Which of 9 crystals that contain zinc reaches a density of 3.364 g/cm³, within 0.200 g/cm³? To answer this, the density is computed with MS2 in VASP for one candidate at a time. The mean atomic mass of every candidate is already known and is listed in the table below.

```
candidate    structure  mean atomic mass (u)
ZnS                R3m                 48.72
MnZn6             Cmmm                 63.89
ZnTe               R3m                 96.49
ZnSe               R3m                 72.18
ZnBeS2             R3m                 34.63
ZnSn3         P6_3/mmc                105.38
ZrZn2      cubic Laves                 73.99
NbZn2      cubic Laves                 74.56
ZnPb3         P6_3/mmc                171.74
```

For crystals that contain zinc, a higher mean atomic mass has mostly been found together with a higher density in earlier results. The search uses this to decide which candidate to calculate next. For NbZn2, the first crystal calculated, the density is 8.561 g/cm³. This is too high, so the next candidate should have a lower mean atomic mass. The choice is ZnBeS2, whose mean atomic mass is 34.63 u, and it gives 3.425 g/cm³. The result matches the target of 3.364 g/cm³ within the tolerance, so the search stops with this crystal.